**Finding the pressure at which Sn3Te2Se (I4/mmm) reaches a chosen change in volume per atom**

The task is to find the pressure at which Sn3Te2Se (I4/mmm) has a change in volume per atom of -4.415 %, to within 0.300 %, using calculations with mBEEF in VASP 6.6.1. The set of possible settings is fixed: runs can be made at 1, 2, 3 and 4 GPa, but not at any other value.

As a starting point we take 4 GPa, and the result is -7.587 %.
Run one took an extreme setting and fell short. Settings on one side are all that is left. Trying 3 GPa gives -6.058 %.
A linear estimate from the last two runs puts the target at roughly 1.9 GPa. The nearest setting available is 2 GPa, which gives -4.384 %.
This result is within the tolerance, which completes the search.

Here are all the runs from this section, listed in the order they were carried out.

| pressure (GPa) | change in volume (%) |
|---|---|
| 4 | -7.587 |
| 3 | -6.058 |
| 2 | -4.384 |